# Searching over the share of Na replaced by Ag for a wanted volume per atom of Na3P (ReO3 type)

We vary the share of Na replaced by Ag for Na3P (ReO3 type). The goal is a volume per atom of 41.1 Å³, within 0.7 Å³. The calculations use r2SCAN+SOC in the unnamed plane-wave code. Only a fixed set of settings is available. These are 0, 22.2, 55.6, 77.8 and 100 %.

We start at 22.2 %. The result is 36.7 Å³. The value is too low. To find the direction, we try 77.8 %. This gives 29.4 Å³.

The last step went the wrong way. So the next run is at 0 %, on the other side. It gives 41.3 Å³. At 0 %, the result is 41.3 Å³. This lies within the tolerance. The search ends after three runs. An interpolation between the runs puts exactly 41.1 Å³ at about 1.0 %.